## WSeS (P3m1): strain along [11-20] under uniaxial stress required for a target transverse strain

Calculations with PBE+D3(BJ) in VASP 6.6.1 serve to find the strain along [11-20] under uniaxial stress at which the transverse strain of WSeS (P3m1) equals 0.243 % within 0.020 %. No settings other than -1.5, -0.75, +0.75 and +1.5 % were accessible to the calculations.

Starting at -0.75 %, the result is 0.118 %. The result is too low, and because a crystal that is stretched in one direction usually shrinks across it, the search moves to -1.5 %, where the value is 0.237 %. The result meets the target of 0.243 % within the tolerance, so the search stops here.